**Finding a target band gap among crystals that contain fluorine**

My aim was to find a crystal among 12 crystals that contain fluorine with a band gap of 5.14 eV, allowing a deviation of 0.20 eV. Each candidate was calculated separately with rev-vdW-DF2 in VASP. From earlier calculations, I already knew the formation energy of each candidate. These values are listed here:

```
candidate,structure,formation energy (eV/atom)
SiSnS2F2,Pmn2_1,-1.47
GeF2,Pnma,-2.17
SrBiS2F,P4/nmm,-1.95
VFeS2F2,Pmm2,-1.41
Co3Ag2F8,R-3m,-1.50
MgCu2F12,P-4m2,-1.32
PbF2,Pnma,-2.47
AgF2,Pbca,-1.20
Li2Mg3F8,R-3m,-3.45
Ga2SbF,P-6m2,-0.65
BeGeF4,Pnma,-2.74
Ge2NF,Pmn2_1,-0.71
```

Earlier results for crystals that contain fluorine show that those with a higher formation energy mostly have a smaller band gap. I used this to guide my choice. I began the search with Co3Ag2F8 and obtained 0.35 eV. Since the result was below the target, I moved to a lower formation energy and tried Li2Mg3F8 (-3.45 eV/atom), which gave 7.02 eV. A linear estimate from the last two results pointed to a formation energy of about -2.90 eV/atom. I picked BeGeF4, with -2.74 eV/atom, as the closest remaining crystal and obtained 5.26 eV. That meets the target of 5.14 eV within the tolerance, so this is the crystal I wanted, found after three runs.